Candidates from crystals that contain scandium for a required Debye temperature

Which of 12 crystals that contain scandium has a Debye temperature of 406.17 K, within 20.00 K? The Debye temperature is calculated with PET-OMat-S+D3(BJ) in UPET 0.3.1, one candidate at a time. Before starting, the mean atomic mass of each crystal is available, as follows.

\begin{tabular}{lrr}
\hline
candidate & structure & mean atomic mass (u) \\
\hline
ScAlGa2In2N6 & P1 & 43.8 \\
YSc2InN4 & P2/m & 43.7 \\
ScHO2 & Pa-3 & 19.5 \\
YScIn2N4 & R3m & 52.4 \\
Sc3Al2N5 & Immm & 25.9 \\
Y3Sc2InN6 & P2/m & 46.3 \\
LaScSe3 & Pnma & 84.2 \\
ScInN2 & P-4m2 & 46.9 \\
Sc4CdAs4S & R3m & 62.4 \\
YSc2N3 & C2/m & 36.8 \\
ScAl2Ga2N5 & P-1 & 30.8 \\
Sc2AlInN4 & P4/mmm & 36.0 \\
\hline
\end{tabular}

Within crystals that contain scandium, earlier results suggest that a higher mean atomic mass mostly means a lower Debye temperature. Candidates picked with that in mind. Began with ScHO2 and got 770.13 K. That is above the target. Moved to a higher mean atomic mass with Y3Sc2InN6, at 46.3 u. Result: 617.14 K. Linear estimate from the last two results: target near a mean atomic mass of 83.3 u. Closest remaining candidate is LaScSe3 (84.2 u). Result: 263.44 K. The last two results, joined by a straight line, meet the target at a mean atomic mass of about 68.9 u. Of the remaining crystals, Sc4CdAs4S (62.4 u) is closest. It gives 115.44 K. Against the rule of thumb, Sc4CdAs4S ends up further from the target. Evidently the mean atomic mass alone does not decide it. Continuing the search. Going to a lower mean atomic mass because the value is too low: ScInN2, mean atomic mass 46.9 u, result 396.80 K. Match found: this is the crystal that was looked for. Search closed.